# Choice of the biaxial strain in the (0001) plane for a prescribed mean nearest-neighbour distance of ZrWC2 (P-6m2)

Objective: the biaxial strain in the (0001) plane at which ZrWC2 (P-6m2) has a mean nearest-neighbour distance of 2.266 Å, to within 0.002 Å. Method: revPBE as implemented in GPAW. Calculations are available only at the following settings: -2, -1, 0, +1 and +2 %.

The first setting, -1 %, yields 2.246 Å. The result so far is too low. Given that stretching a crystal usually moves its atoms apart, 0 % is chosen next and yields 2.256 Å.

A straight line through the last two runs reaches the target at about +1.0 %. The nearest available setting, +1 %, gives 2.267 Å. With this result inside the tolerance, the search concludes after three runs.